### Control of the lattice parameter c of NaYBi6 (P4/mmm) by the pressure

Using PET-OMAD-S in UPET 0.3.1, we determine the pressure at which NaYBi6 (P4/mmm) attains a lattice parameter c of 9.70 Å, to within 0.01 Å. We compute this quantity only at 0, 1.5, 3, 4.5 and 6 GPa.

A first calculation at 0 GPa gives 9.77 Å. The value so far is too high. Since pressure usually shortens the lattice parameters, the next run uses 1.5 GPa, which gives 9.69 Å. This result lies within the tolerance, and the search ends. By interpolation between the runs, the exact target of 9.70 Å corresponds to about 1.31 GPa.